Among 15 crystals of space group C2/c that contain oxygen, one with a mean nearest-neighbour distance of 1.74 Å, within 0.02 Å, was sought. Candidates were calculated one after another with MACE-MPA-0, using MACE. The following table gives the known mean atomic mass of each candidate.

```
candidate  mean atomic mass (u)
Zn3Sb2O8                  43.67
LaNbO4                    49.30
NaGaGe2O6                 33.40
AgBiO2                    87.21
NaGaSi2O6                 24.49
ScInSi2O7                 29.81
Na2SnO3                   35.45
Sc2GeO5                   30.32
CdSi2SnO6                 38.33
MgZnSi2O6                 24.18
RbNaTiO3                  34.05
ZnGeO3                    37.20
CoH2SeO5                  24.44
Li2HfO3                   40.06
LaScO3                    46.37
```

The choice of candidates followed earlier results for crystals of space group C2/c that contain oxygen, in which a higher mean atomic mass mostly came with a larger mean nearest-neighbour distance.

The first candidate was Sc2GeO5, whose mean nearest-neighbour distance came out as 1.88 Å. To bring the value down, MgZnSi2O6 was calculated next, its mean atomic mass being 24.18 u and thus lower. The result was 1.71 Å. A linear estimate from the last two results placed the target near a mean atomic mass of 25.26 u. The closest candidate left was NaGaSi2O6, with 24.49 u, which gave 1.74 Å. The crystal therefore met the requirement, and the search stopped here.